Among 13 films with (11-20) faces, I looked for one with a surface energy of 2.46 J/m² to within 0.09 J/m². The calculations were done with PET-MAD-S 1.6 in UPET 0.3.1, one candidate at a time.

The table below lists the mean nearest-neighbour distance for each candidate, taken from earlier calculations.

| candidate | crystal structure | film | mean nearest-neighbour distance (Å) |
|---|---|---|---|
| Cd2HgSeS2(11-20) | P3m1 | 8.5 Å | 2.50 |
| CoPtO2(11-20) | R-3m | 7.1 Å | 1.89 |
| ZnHg4S5(11-20) | R3m | 4.2 Å | 2.41 |
| SrCdF4(11-20) | R-3m | 5.9 Å | 2.31 |
| CsNaCl2(11-20) | R-3m | 6.7 Å | 2.91 |
| TaInS2(11-20) | P-6m2 | 10.0 Å | 2.53 |
| TiNbC(11-20) | P3m1 | 7.6 Å | 2.08 |
| YB2(11-20) | P6/mmm | 6.5 Å | 1.94 |
| AlSb(11-20) | wurtzite | 8.7 Å | 2.64 |
| AlInTeC(11-20) | R3m | 7.7 Å | 2.15 |
| AuPd(11-20) | R-3m | 5.7 Å | 2.75 |
| GeTe(11-20) | R3m | 8.4 Å | 2.79 |
| Zn3Te2Se(11-20) | P3m1 | 6.3 Å | 2.50 |

Among films with (11-20) faces, a larger mean nearest-neighbour distance has mostly gone with a lower surface energy in earlier results. That helped decide which candidate to try.

1. The first candidate was TiNbC(11-20), with a surface energy of 3.20 J/m².
2. That is too high, so the next candidate has a larger mean nearest-neighbour distance: ZnHg4S5(11-20), with 2.41 Å. It gave 0.22 J/m².
3. A straight line through the last two results puts the target at a mean nearest-neighbour distance of about 2.16 Å. Of the candidates left, AlInTeC(11-20) comes nearest, at 2.15 Å, and it gave 0.75 J/m².

To answer your question: we did not find a match. The rule guiding the search, together with what we have computed, puts the mean nearest-neighbour distance of the wanted crystal somewhere from 2.08 Å to 2.15 Å. None of the candidates we have not yet tried lies in that window. The nearest result was that of TiNbC(11-20), with 3.20 J/m².